The question is which biaxial strain in the (001) plane gives AlP (zinc blende) an in-plane stress of 2.27 GPa, within 0.20 GPa. Runs at several settings with MACE-MPA-0 in MACE 0.3.16 answer it. For reference, the available settings are -2, -1, +1 and +2 %, and no others.

At -1 %, the first calculation yields -1.19 GPa.

So far the result is too low, and more stretching needs more tensile stress. The search therefore continues with +2 %, and the value becomes 2.21 GPa.

This falls within the tolerance, so the search is complete.